Search among crystals that contain silicon by transverse speed of sound

Sought is the one among 9 crystals that contain silicon whose transverse speed of sound equals 2.94 km/s within 0.10 km/s. Each candidate is calculated in turn with SevenNet-l3i5 using SevenNet. Earlier calculations give the following values of mean nearest-neighbour distance for the candidates.

| candidate | mean nearest-neighbour distance (Å) |
|---|---|
| Ti3V3Si2C4 (P3m1) | 2.1553 |
| BaZn4Si3 (P4/mmm) | 2.6590 |
| Ti5AlSiC3 (R3m) | 2.2477 |
| Hf2SiSnO8 (Immm) | 1.9235 |
| NiPt3Si3Ge (Pm) | 2.4058 |
| Pd2SiGe (Pmn2_1) | 2.5080 |
| NiPd3Ir2Si3 (Pm) | 2.3896 |
| SiGeSnN4 (P2_1/m) | 1.8234 |
| Hf2CoNi3Si4 (C222) | 2.3758 |

Earlier results for crystals that contain silicon show that those with a larger mean nearest-neighbour distance mostly have a lower transverse speed of sound. This guides the choice of candidates. The first candidate is NiPd3Ir2Si3, with a transverse speed of sound of 2.00 km/s. The next candidate, Ti5AlSiC3, has a smaller mean nearest-neighbour distance (2.2477 Å), as the last result was too low. It gives 4.53 km/s. According to a straight line through the last two results, the target corresponds to a mean nearest-neighbour distance near 2.3369 Å. Hf2CoNi3Si4, whose mean nearest-neighbour distance of 2.3758 Å is closest among those left, yields 2.50 km/s. No untried candidate has a mean nearest-neighbour distance between 2.2477 Å and 2.3758 Å, which is where the results and the search rule place the wanted crystal. The search therefore stops here. Of the crystals computed, Hf2CoNi3Si4 came closest, with 2.50 km/s.